# Finding a target strain normal to the plane for ZnCd3Se2S2 (Pm) by varying the biaxial strain in the (001) plane

We want to find the biaxial strain in the (001) plane at which ZnCd3Se2S2 (Pm) has a strain normal to the plane of -1.09 %, allowing 0.20 % either way. Each run is a calculation with PBEsol in VASP 6.6.1. Runs are available at -2.4, -1.2, +1.2 and +2.4 % and at no other settings.

To begin, we try -1.2 %. The result is 1.03 %.

A value that is too high can be corrected with some basic physics: a crystal that is stretched in a plane usually gets thinner across it. So we move to +1.2 %. This gives -1.02 %. This is within the tolerance of the target, so the search ends here after two runs.